Which of 10 crystals that contain selenium has a maximum zone-centre phonon frequency without LO shift of 439 cm⁻¹, within 10 cm⁻¹? We calculate the maximum zone-centre phonon frequency without LO shift one candidate at a time with r2SCAN in the unnamed plane-wave code.

For each candidate, the volume per atom is known from earlier calculations and is shown below.

| candidate | volume per atom (Å³) |
|---|---|
| Hg5Te2Se2S (R3m) | 31.150 |
| Zn2SeS (R3m) | 21.126 |
| Ba5SeS4 (C2/m) | 33.846 |
| TlAgSe2 (I-42d) | 29.258 |
| Sr6SeCN2 (P4/mmm) | 25.247 |
| Ga5CuSe8 (F-43m) | 21.673 |
| TaCu3Se4 (P-43m) | 22.745 |
| Cd5Te2Se3 (R3m) | 31.321 |
| Hg3TeSeS (Imm2) | 30.217 |
| Li2Al2SeS3 (C2) | 20.602 |

In earlier results for crystals that contain selenium, the volume per atom and the maximum zone-centre phonon frequency without LO shift mostly moved in opposite directions, with a larger volume per atom matching a lower maximum zone-centre phonon frequency without LO shift. This informs which candidate comes next. The first candidate is TaCu3Se4, and its maximum zone-centre phonon frequency without LO shift comes out as 280 cm⁻¹. To raise the value, the next candidate has a smaller volume per atom. This is Li2Al2SeS3 at 20.602 Å³, giving 435 cm⁻¹. That meets the target of 439 cm⁻¹ within the tolerance. The search ends here, after two runs.